Which of 10 crystals that contain sulfur has a density of 5.046 g/cm³, within 0.100 g/cm³? The density is calculated with SevenNet-0 in SevenNet, one candidate at a time.

The mean atomic mass of each candidate is already known and is listed below.

```
candidate   structure  mean atomic mass (u)
In2TeS           R-3m                 97.32
HgPbSeS          Pmm2                129.71
LiCuS        P6_3/mmc                 34.18
Cd2SeS         Pmc2_1                 83.96
Zn3HgS4          P3m1                 65.62
ZnCd2HgS4          Pm                 77.38
SrS2           I4/mcm                 50.58
Al2SeS         Pmn2_1                 41.25
Li2GeS3            Cc                 30.45
Ti3CrCu2S8       R-3m                 41.37
```

Earlier results for crystals that contain sulfur show that those with a higher mean atomic mass mostly have a higher density, which helps guide the choice. We start with SrS2. Its density comes out at 3.444 g/cm³. Below target. Next is Cd2SeS, chosen for its higher mean atomic mass (83.96 u), and it gives 4.972 g/cm³. This crystal fits the target, and the search ends here.